Tuning the volume per atom of CuInS2 (I-42d) by biaxial strain in the (100) plane

At which biaxial strain in the (100) plane the volume per atom of CuInS2 (I-42d) reaches 21.69 Å³, within 0.03 Å³, is determined below by a series of PBE calculations in VASP. The available runs are restricted to the settings -3, -2, -1 and 0 %.

A first calculation at 0 % gives 21.85 Å³. The last value was too high. Because stretching a crystal usually gives it more volume, the search continued at -1 %, where the value is 21.69 Å³. This lies within the tolerance, and the search is complete after two runs.